Which share of Pt replaced by Ni brings the Young's modulus of TiPtGe (half-Heusler) to 216.34 GPa? We accept results within 3.00 GPa. Each run is done with the unnamed code at the r2SCAN level. Only the settings 0, 25, 50, 75 and 100 % are available for runs.

The search begins at 0 %, with a result of 178.20 GPa. Run one sat at the edge of the available settings. The value it gave was too low. So the search can only move one way from here. Next up is 50 %, which gives 202.92 GPa.

A straight line through the last two points hits the target near 77 %. Running at 75 %, the closest setting, gives 216.32 GPa. This matches 216.34 GPa within the tolerance. No further runs are needed.